### TiSeS (P3m1): solving for the share of Se replaced by Te at a wanted density of states near the Fermi level

Question: at what share of Se replaced by Te does the density of states near the Fermi level of TiSeS (P3m1) reach 0.27 states/eV per atom, within 0.01 states/eV per atom? I answered this with PBE+D3(BJ) calculations in the unnamed plane-wave code. There are no runs outside 0, 25, 50, 75 and 100 %, so intermediate settings cannot be checked.

The initial calculation at 100 % gives 0.44 states/eV per atom. Result of the first run is too high, and it was taken at the outermost setting. The search therefore continues on the only side left, with 50 %, giving 0.37 states/eV per atom.

Right direction, too short. Going further, to 25 %, gives 0.33 states/eV per atom. The change was in the right direction but too small. A run at 0 % gives 0.27 states/eV per atom. The target was 0.27 states/eV per atom, and this result is within the tolerance, which ends the search.